Target: a band gap of 2.300 eV for NaS (P6_3/mmc), within 0.020 eV. Calculations with HSE06@PBE in GPAW search over biaxial strain in the (11-20) plane. The geometries come from an earlier relaxation with PBEsol. The search is limited to runs at -3, -1.5, 0, +1.5 and +3 %.

The search starts at 0 % and gets 2.352 eV. This is above the target. To find the direction, a second run follows at -3 %, giving 2.379 eV. The change moved the result away from the target. At +1.5 %, on the opposite side, it is 2.263 eV. No available setting hits 2.300 eV. The results for the neighbours 0 % and +1.5 % bracket it without either falling within tolerance. The best is +1.5 % at 2.263 eV. Linear interpolation estimates about +0.9 %.